We want to find the share of Si replaced by Ni at which Co3PtSi4 (R3) has a lattice parameter a of 6.2296 Å, to within 0.0060 Å, using PBEsol in the unnamed plane-wave code. The calculations can only be carried out at 0, 6.25, 12.5 and 25 %, so the answer has to come from among these settings.

The first run, at 0 %, gives 6.3485 Å. The first run used the setting at the very end of the range, and its result came out too high. That leaves only the settings on one side of it, so the next run used 6.25 %, which gave 6.3180 Å. From a straight line through the previous two points, the target should lie at roughly 24.4 %. Running at the nearest setting, 25 %, gives 6.2310 Å. This lies within the tolerance of the target, so the search ends here, after three runs.